To find the pressure at which GaB2AsN2 (P3m1) attains a volume per atom of 9.917 Å³, within 0.020 Å³, we performed a series of LDA calculations with SIESTA. Since runs are possible only at 0, 2.5, 5, 7.5 and 10 GPa, the answer is restricted to these values.

We began at 0 GPa, where the calculation yields 10.172 Å³. It is known that pressure lowers the volume per atom. As the current result was too high, this pointed to 2.5 GPa as the next setting, and the run there gave 10.045 Å³. Drawing a straight line through the last two points suggests that the target is reached at roughly 5.0 GPa. At the nearest available setting, 5 GPa, the calculation yields 9.926 Å³. The result is thus within the tolerance, and the search concluded after three runs in total.